Which of the crystals that contain nitrogen meets a target minimum direct gap

Target: a minimum direct gap of 1.10 eV, within 0.10 eV. Candidates: 12 crystals that contain nitrogen. Method: PBE+D3(BJ) in CP2K, one calculation per candidate.

Earlier calculations already give the volume per atom of each candidate:

| candidate | structure | volume per atom (Å³) |
|---|---|---|
| LiSnNO | Pca2_1 | 13.14 |
| GaAlN2 | R-3m | 8.91 |
| AlN | NiAs type | 8.38 |
| Sr2IN | R-3m | 26.55 |
| Ba2BrN | R-3m | 29.07 |
| Al3InN4 | Cm | 11.69 |
| Ge3N4 | P6_3/m | 12.64 |
| Al3As2N | I-4m2 | 17.70 |
| Si3Ge2SnN8 | Pm | 12.03 |
| CaSnNCl | R3m | 20.58 |
| ZnPbNCl | P3m1 | 23.06 |
| GaAl3N4 | P-43m | 10.69 |

Earlier results for crystals that contain nitrogen show that those with a larger volume per atom mostly have a smaller minimum direct gap, which helps guide the choice.

The search opens with CaSnNCl, and the result is 1.77 eV.

That is too high, so a crystal with a larger volume per atom is next: ZnPbNCl, whose volume per atom is 23.06 Å³. It gives 1.76 eV.

Too high, so the next pick has a larger volume per atom. That is Sr2IN, at 26.55 Å³, and it comes out at 1.91 eV.

Contrary to the rule of thumb, Sr2IN moved the result away from the target. Other factors besides volume per atom are at work, so the search continues. Since the value is too high, we choose Ba2BrN, whose volume per atom is larger at 29.07 Å³. Its result is 1.05 eV.

This is the crystal we were looking for, found after four runs.